**Finding the pressure that gives Al2Ru (Fddd) a chosen Young's modulus**

Using PBEsol in VASP, we look for the pressure that brings the Young's modulus of Al2Ru (Fddd) to 283.96 GPa, within 2.00 GPa. Calculations are available at 0, 2, 4 and 8 GPa and at no other settings.

A first calculation at 0 GPa yields 274.17 GPa. The first run used a setting at one end of the range, and its value came out too low. Only settings on one side remain, so the next run uses 4 GPa. It gives 294.15 GPa. Following a straight line through the last two points, the target should lie near 2.0 GPa. So the next run is at 2 GPa, the closest setting, and gives 283.73 GPa. Since this is close enough to 283.96 GPa, the search is complete.

The runs discussed above are gathered in the following table, listed in the order they were carried out.

```
pressure (GPa)  Young's modulus (GPa)
0                              274.17
4                              294.15
2                              283.73
```